Which of the 12 crystals that contain phosphorus has a volume per atom of 9.3 Å³, give or take 0.4 Å³? I checked one candidate at a time with r2SCAN calculations in the unnamed code.

The table gives the mean atomic mass, known beforehand, for each candidate.

| candidate | mean atomic mass (u) |
|---|---|
| AlPO3 (R-3c) | 21.2 |
| CuP (rock salt) | 47.3 |
| SbP (CsCl type) | 76.4 |
| BaMgPF (P4/nmm) | 52.9 |
| Ga4PN3 (P3m1) | 44.0 |
| NbP2 (fluorite) | 51.6 |
| HgP (zinc blende) | 115.8 |
| AlB3P4 (Amm2) | 22.9 |
| Ga3AsP2 (Imm2) | 57.7 |
| Ga3InP4 (Amm2) | 56.0 |
| InP (rock salt) | 72.9 |
| Ga2SbP (P3m1) | 73.0 |

For crystals that contain phosphorus, previous results suggest that the mean atomic mass and the volume per atom mostly rise together. Candidates with a higher mean atomic mass should therefore have a larger volume per atom, and I chose on that basis.

I started with NbP2, which gave 18.3 Å³.

That is too high, so the next candidate needed a lower mean atomic mass: AlPO3, with 21.2 u. It gave 9.5 Å³.

This one fits, and the search ended after two runs.